Among 12 crystals of three elements, one with a maximum zone-centre phonon frequency without LO shift of 138.66 cm⁻¹ to within 20.00 cm⁻¹ is sought. Candidates are calculated one after another, using PBE+D3 in CP2K 2026.2.

The candidates and their volume per atom, known from earlier calculations, are as follows.

| candidate | structure | volume per atom (Å³) |
|---|---|---|
| GaAlAs2 | P-4m2 | 23.3 |
| GaAlSb2 | P3m1 | 29.7 |
| GaAlAs2 | P3m1 | 23.3 |
| ZnAlC | half-Heusler | 12.2 |
| Cd2TeS | P3m1 | 30.2 |
| GaAlP2 | P3m1 | 20.6 |
| AsHSe3 | R-3 | 18.3 |
| GaAlN2 | P3m1 | 11.1 |
| GaIn2Sb3 | Imm2 | 33.7 |
| In2BP3 | I-4m2 | 20.5 |
| BiSb3S6 | R3m | 24.9 |
| CdPbTe2 | P3m1 | 40.5 |

Among crystals of three elements, a larger volume per atom has in earlier results mostly gone with a lower maximum zone-centre phonon frequency without LO shift, and the choice is made accordingly.

Starting with In2BP3, the calculated maximum zone-centre phonon frequency without LO shift is 603.81 cm⁻¹.

The result is too high. The next candidate therefore has a larger volume per atom: CdPbTe2, at 40.5 Å³, which gives 145.46 cm⁻¹.

This lies within the tolerance, which identifies this crystal as the one sought.